This search identifies, among 9 crystals of two elements, a crystal whose minimum direct gap equals 4.74 eV within 0.20 eV, calculating one candidate at a time (r2SCAN+SOC, the unnamed code).

Already known for all candidates is the mean atomic mass, shown below.

\begin{tabular}{lrr}
\hline
candidate & structure & mean atomic mass (u) \\
\hline
FeSe2 & Pnnm & 71.26 \\
SnS & rock salt & 75.38 \\
Al2O3 & R3m & 20.39 \\
AsF3 & Fm-3m & 32.98 \\
BN & wurtzite & 12.41 \\
LaN & wurtzite & 76.46 \\
ZrO2 & Pbca & 41.07 \\
LaF3 & Fm-3m & 48.98 \\
B4C & R-3m & 11.05 \\
\hline
\end{tabular}

The choice is guided by earlier results for crystals of two elements: those with a higher mean atomic mass mostly have a smaller minimum direct gap.

First, SnS is calculated: 0.17 eV.

This is too low, so a crystal with a lower mean atomic mass follows: AsF3 (32.98 u), giving 3.07 eV.

The result falls short of the target. Next is Al2O3, with a lower mean atomic mass of 20.39 u, which yields 5.07 eV.

No untried candidate has a mean atomic mass between 20.39 u and 32.98 u, the interval implied by the results so far and by the rule guiding the search. The search therefore ends without a match. The closest result is 5.07 eV, for Al2O3.